# Ionisation energy of Zn2SiO4 (I-42d) as a function of thickness of a film with (110) faces

Aim: to find the thickness of a film with (110) faces at which the ionisation energy of Zn2SiO4 (I-42d) reaches 7.648 eV, within 0.004 eV. Method: PBEsol calculations in VASP 6.6.1. No setting other than 5, 7.5, 9.9 and 12.4 Å can be used in the runs.

First setting: 12.4 Å. Result: 7.733 eV.

The first run used an end setting of the range and its result was too high, so only settings on one side remain. The next is 9.9 Å, which gives 7.729 eV.

The step went in the right direction but not far enough, so the next run is at 7.5 Å, further on. It gives 7.668 eV.

Not far enough yet. The next setting, 5 Å, lies further in the same direction and returns 7.648 eV.

This is within the tolerance, and the search ends.